**Density of BP (P6_3/mmc) as a function of biaxial strain in the (0001) plane**

The search described here concerns the biaxial strain in the (0001) plane at which the density of BP (P6_3/mmc) attains 2.041 g/cm³, allowing a deviation of 0.006 g/cm³. It relies on calculations with r2SCAN+rVV10, run in VASP 6.6.1. Only the settings -1.5, -0.75, 0, +0.75 and +1.5 % are accessible to calculation.

The search begins at -0.75 %, where the result is 2.011 g/cm³.

The result so far is too low. The relation that stretching a crystal usually lowers its density determines the side on which the search continues, and the calculation at -1.5 % yields 2.043 g/cm³.

The result is therefore close enough to the target of 2.041 g/cm³, and the search ends after two runs.

An interpolation between the runs indicates that exactly 2.041 g/cm³ corresponds to about -1.453 %.